Target: a band gap of 0.99 eV for Sn2Se3S (P3m1), within 0.03 eV, reached by adjusting the pressure. Method: HSE06, in VASP. Structural relaxation was not part of these runs. It had been done before, with PBE+D3(BJ). Calculations are available only at the following settings: 0, 1.5, 3 and 6 GPa.

At 0 GPa, the starting point, the calculation gives 1.23 eV. The value obtained at the extreme setting used first is too high. This leaves only the settings on one side to be examined, beginning with 1.5 GPa, for which the calculation gives 1.01 eV. The result lies close enough to the target of 0.99 eV, and the search stops after two runs.